Calculations with PBE+D3(BJ) in GPAW, one candidate at a time, look for a band gap of 0.719 eV within 0.090 eV among 9 crystals of three elements. Before these calculations, all structures were relaxed with PBE.

Already known mean atomic mass per candidate:

<table>
<tr><th>candidate</th><th>mean atomic mass (u)</th></tr>
<tr><td>InCuSe2 (I-42d)</td><td>84.08</td></tr>
<tr><td>Al8SbP7 (Cm)</td><td>34.65</td></tr>
<tr><td>Ag3Hg3Sn2 (Pmm2)</td><td>145.35</td></tr>
<tr><td>AgIO3 (P6_3)</td><td>56.55</td></tr>
<tr><td>InCuAu (Cmcm)</td><td>125.11</td></tr>
<tr><td>Sn2CO6 (C222)</td><td>38.38</td></tr>
<tr><td>GaAlN2 (F-43m)</td><td>31.18</td></tr>
<tr><td>In2CdSe4 (Aem2)</td><td>93.99</td></tr>
<tr><td>SiGe2Pb3 (P3m1)</td><td>132.49</td></tr>
</table>

In earlier results for crystals of three elements, mean atomic masses and band gaps mostly move in opposite directions: a higher mean atomic mass usually means a smaller band gap. This guides the choice.

Starting with SiGe2Pb3: band gap 0.000 eV. Since the result falls short, the next pick has a lower mean atomic mass: In2CdSe4 at 93.99 u, yielding 0.742 eV. Match found after two runs: this crystal meets 0.719 eV within tolerance.